**Minimum direct gap among crystals that contain aluminium**

Problem: which of 13 crystals that contain aluminium has a minimum direct gap of 3.2 eV, to within 0.1 eV? We calculate the minimum direct gap with RPBE in GPAW 26.7.0, one candidate at a time. The crystal structures had been relaxed with PBE before these calculations. The following table gives the known mean atomic mass of each candidate.

```
candidate	structure	mean atomic mass (u)
ScAlGaInO6	R3	35.25
Al2GaBN4	Pm	23.82
LaYAl2O6	R32	37.78
Al2Ga2AsP3	Cm	45.16
RbHf2AlS5O	Amm2	64.57
LuSc2AlO6	R3	38.79
LuYAl2O6	R32	41.38
YScAlInO6	R3	37.17
ZrAl2PbO6	R32	44.84
Sc2AlN3	Immm	26.49
KHf2AlS5O	Amm2	59.94
AlIn3As4	P-43m	83.89
AlInO3	C2/m	37.96
```

In earlier work on crystals that contain aluminium, crystals with a higher mean atomic mass mostly had a smaller minimum direct gap. We rely on this trend, within crystals that contain aluminium, to pick the next candidate.

The first candidate is RbHf2AlS5O, and its minimum direct gap comes out as 1.5 eV. With the value too low, the next choice is Al2Ga2AsP3, which has a lower mean atomic mass of 45.16 u and gives 1.4 eV. This is a step in the wrong direction: Al2Ga2AsP3 moved away from the target even though the mean atomic mass suggested otherwise. We carry on. As the value falls short of the target, the next candidate is chosen with a lower mean atomic mass. This is Sc2AlN3 (26.49 u), which yields 1.7 eV. The result is below target, so Al2GaBN4, with a lower mean atomic mass of 23.82 u, is next. It gives 3.2 eV. That makes it the crystal we set out to find.